**Searching films with (001) faces for a chosen ionisation energy**

Using PBE+rVV10L in VASP 6.6.1, we calculate the ionisation energy of 11 films with (001) faces one at a time until one reaches 6.6 eV, within 0.1 eV. Before these calculations, the crystal structures had been relaxed with PBE.

For each candidate, the table below lists the band gap obtained in earlier calculations.

| candidate | crystal structure | film | band gap (eV) |
|---|---|---|---|
| CaMgZnO3(001) | – | 9 Å, Ca at the surface | 1.25 |
| HfSnO4(001) | P2/c | 7.9 Å | 2.09 |
| Mg2ZnO3(001) | – | 9 Å, Mg at the surface | 1.24 |
| LuTaO4(001) | P2/c | 10.5 Å | 3.52 |
| LuN(001) | rock salt | 7.1 Å | 0.36 |
| MgZnCdO3(001) | – | 9 Å, Cd at the surface | 0.17 |
| ZrSiO4(001) | I4_1/a | 5.3 Å | 4.04 |
| TiO2(001) | Pnma | 9.1 Å | 2.44 |
| MgTiN2(001) | Pnma | 7.1 Å | 1.59 |
| TlBr(001) | rock salt | 10.2 Å | 2.53 |
| Ge(001) | P4_32_12 | 8.9 Å, H-capped | 1.30 |

For films with (001) faces, earlier results indicate that the ionisation energy is mostly higher where the band gap is larger. This relation helps in choosing which candidate to try.

We begin with ZrSiO4(001), for which the calculation gives 7.4 eV.

This is too high, so a crystal with a smaller band gap is chosen next: LuTaO4(001), with a band gap of 3.52 eV. It gives 6.6 eV.

Since this result falls within the tolerance, this is the crystal that was sought, found after two runs.